### Which of the crystals that contain gallium has the wanted maximum zone-centre phonon frequency without LO shift

Question: which of 10 crystals that contain gallium has a maximum zone-centre phonon frequency without LO shift of 220.1 cm⁻¹, within 10.0 cm⁻¹? Method: MACE-MPA-0 in MACE 0.3.16, one candidate per run.

Earlier calculations provide these values of the mean nearest-neighbour distance:

| candidate | structure | mean nearest-neighbour distance (Å) |
|---|---|---|
| GaAuPd2Sn | P3m1 | 2.6582 |
| TaGa | Cmmm | 2.8076 |
| GaIn5As5N | Cm | 2.4577 |
| Ga3AuAs2Se2 | P-4m2 | 2.5057 |
| Ga6Sb5As | Cm | 2.6216 |
| YGaIn2N4 | I4/mmm | 2.1794 |
| YGa2N3 | P-3m1 | 2.2187 |
| GaAlN2 | P3m1 | 1.9221 |
| TiGa2Ag | P3m1 | 2.8079 |
| Al4GaSb5 | Cm | 2.6846 |

Within crystals that contain gallium, the maximum zone-centre phonon frequency without LO shift is mostly lower where the mean nearest-neighbour distance is larger. Earlier results show this trend. It guides which candidate comes next.

1. Starting with Ga3AuAs2Se2 gives 244.7 cm⁻¹.
2. The result is above the target. The next candidate should have a larger mean nearest-neighbour distance. Ga6Sb5As, at 2.6216 Å, gives 221.1 cm⁻¹.

The crystal meets the target. No further candidates are needed.